A search for a wanted maximum zone-centre phonon frequency without LO shift among crystals that contain gallium

There are 15 crystals that contain gallium to choose from. The aim is a maximum zone-centre phonon frequency without LO shift of 216 cm⁻¹, within 20 cm⁻¹. Candidates are calculated one after the other with PBE in Quantum ESPRESSO 7.5. For each candidate, earlier calculations provide the mean nearest-neighbour distance. The table collects these values.

| candidate | structure | mean nearest-neighbour distance (Å) |
|---|---|---|
| GaSb | zinc blende | 2.69 |
| AlGaO3 | R3c | 1.90 |
| Al3GaAs2P2 | Pmm2 | 2.42 |
| Ga4As3P | P-43m | 2.44 |
| Ga2Pt | antifluorite | 2.60 |
| Ga2Au | antifluorite | 2.68 |
| GaAlN2 | R3m | 1.92 |
| AlGa2SbAs2 | P3m1 | 2.52 |
| Y3GaN4 | P-43m | 2.14 |
| AgGaS2 | I-42d | 2.38 |
| Al2GaAs2P | Imm2 | 2.42 |
| MnGa | P4/mmm | 2.65 |
| Ga3InN4 | Pm | 1.99 |
| AlGaIn2Se6 | P-6m2 | 2.60 |
| GaCo | CsCl type | 2.50 |

Earlier results for crystals that contain gallium show a pattern. Those with a larger mean nearest-neighbour distance mostly have a lower maximum zone-centre phonon frequency without LO shift. This guides our choice among them.

1. The first candidate is AlGa2SbAs2. Its maximum zone-centre phonon frequency without LO shift comes out at 344 cm⁻¹.
2. The result is too high. The search moves to a larger mean nearest-neighbour distance. The next candidate is GaSb, at 2.69 Å. It yields 210 cm⁻¹.

The value meets the target of 216 cm⁻¹. The search ends with this crystal.